There are 10 crystals that contain indium to choose from, and the aim is a formation energy of -0.368 eV/atom, within 0.080 eV/atom. Each candidate's formation energy is computed separately at the MACE-MPA-0+D3(BJ) level in MACE 0.3.16.

The table below lists the volume per atom of each candidate, taken from calculations carried out previously.

```
candidate     structure  volume per atom (Å³)
Ca2InSbO6        P4/mmm                  13.5
ScIn2Cu3O6         C2/m                  13.7
GaInTeSe          P-6m2                  29.6
In8AsP7              Cm                  26.2
LuInO3              R32                  13.3
In3Sb3Te8Se          Cm                  30.2
AlInAs2            P3m1                  25.5
AlGaIn2Sb3As         Pm                  30.0
In4SbAsP2           R3m                  28.6
InN            wurtzite                  15.8
```

In earlier results for crystals that contain indium, the volumes per atom and formation energies have mostly risen together, a larger volume per atom usually meaning a higher formation energy. The selection follows this pattern.

We begin with LuInO3, which gives -2.843 eV/atom.

As the result falls short of the target, the next candidate should have a larger volume per atom. In3Sb3Te8Se, with 30.2 Å³, yields -0.230 eV/atom.

Joining the last two results by a straight line suggests a volume per atom near 29.3 Å³. Among those left, GaInTeSe (29.6 Å³) is the nearest and gives -0.384 eV/atom.

This is the crystal that was sought, and the search ends after three runs.